Finding the pressure that gives HfSn3O8 (Pmmm) the wanted band gap

This search concerns HfSn3O8 (Pmmm). We want the pressure at which its band gap is 1.14 eV, within 0.01 eV. All runs use PBEsol in GPAW 26.7.0. Pick the setting from this list: 0, 1.5, 3, 4.5 and 6 GPa. Other values cannot be run.

The first run is at 0 GPa. It gives 0.95 eV. The first run used the setting at one end of the range, and its value is too low. Only settings on one side are left. The next run uses 3 GPa. It gives 1.05 eV.

From the last two runs, a straight line points to about 5.7 GPa. We use 6 GPa, the nearest available setting. The result is 1.15 eV. This is close enough to 1.14 eV. We stop after three runs.

All runs are collected in the following table, in the order in which they were made.

```
pressure (GPa),band gap (eV)
0,0.95
3,1.05
6,1.15
```